## A screen of crystals of space group P4/mmm for a target density

This entry searches 9 crystals of space group P4/mmm for a density of 4.599 g/cm³. A deviation of 0.300 g/cm³ is accepted. Each candidate is calculated in turn with PET-MAD-S 1.6 in UPET.

The following table lists each candidate with its mean atomic mass.

\begin{tabular}{lr}
\hline
candidate & mean atomic mass (u) \\
\hline
TaNbRu2 & 119 \\
TiTaRu2 & 108 \\
KLiBr2 & 51 \\
NbMo3 & 95 \\
Cs3Ag2Cl5 & 79 \\
Sn6TeSe2S3 & 91 \\
HgPbS2 & 118 \\
CdPt & 154 \\
V2NO & 33 \\
\hline
\end{tabular}

Earlier results for crystals of space group P4/mmm show a trend. Those with a higher mean atomic mass mostly have a higher density. This guides the choice of candidate.

The calculation for CdPt comes first. Its density is 14.963 g/cm³. This is above the target. The next candidate should have a lower mean atomic mass. The choice is KLiBr2 (51 u), which gives 3.228 g/cm³. The target is higher. Hence Cs3Ag2Cl5 is tried, whose mean atomic mass is higher at 79 u. Its value is 4.641 g/cm³. This is the crystal sought. The search stops after three runs.